## Strain along [11-20] under uniaxial stress and the volume per atom of ZnCdTe2 (P3m1)

The task is to find the strain along [11-20] under uniaxial stress at which the volume per atom of ZnCdTe2 (P3m1) reaches 31.01 Å³, within 0.02 Å³. PBEsol calculations in VASP provide the answer. The setup permits calculations at -1.5, -0.75, 0, +0.75 and +1.5 % and at no other settings.

The search begins at −1.5 %, which gives 30.82 Å³. The current result is too low, and stretching a crystal usually gives it more volume. The search therefore tries 0 % next and obtains 31.00 Å³. The result lies within the tolerance, which ends the search after two runs.